## Finding the share of Ca replaced by Mg at which Ca3P2O8 (R-3m) reaches a target lattice parameter c

We want a lattice parameter c of 18.00 Å for Ca3P2O8 (R-3m), within 0.10 Å. The setting to change is the share of Ca replaced by Mg. All runs are PBEsol calculations in VASP 6.6.1. We can only run the calculation at 0, 33.3, 66.7 and 100 %. No other settings are available.

We start at 66.7 %. The result is 17.24 Å. This lies below the target. A second run at 0 % shows the direction. It gives 18.58 Å.

We draw a straight line through the last two results. It meets the target near 29 %. We run at 33.3 %, the closest setting, and get 18.04 Å. That is within the tolerance, so the search stops here.

The next table gives every run from this text, from first to last.

| share replaced (%) | c (Å) |
|---|---|
| 66.7 | 17.24 |
| 0 | 18.58 |
| 33.3 | 18.04 |